# Finding the share of Hg replaced by Zn that gives HgSe (zinc blende) a chosen mean nearest-neighbour distance

This section searches for the share of Hg replaced by Zn that gives HgSe (zinc blende) a mean nearest-neighbour distance of 2.4367 Å, within 0.0070 Å, using LDA in VASP 6.6.1. In this workflow the setting can take the values 0, 25, 50, 75 and 100 % and nothing in between.

At 75 %, the first calculation gives 2.4499 Å. The result lies above the target. A second run at 25 % is needed to find the direction, and it gives 2.5080 Å. Moving that way made things worse, so the next run is at 100 %, on the opposite side. It yields 2.4154 Å. The workflow stops here and reports that no setting reaches the target. The target of 2.4367 Å lies between the results of the adjacent settings 75 % and 100 %, and neither is within the tolerance. Of the two, 75 % is closer, giving 2.4499 Å. A linear estimate between them suggests about 85 %.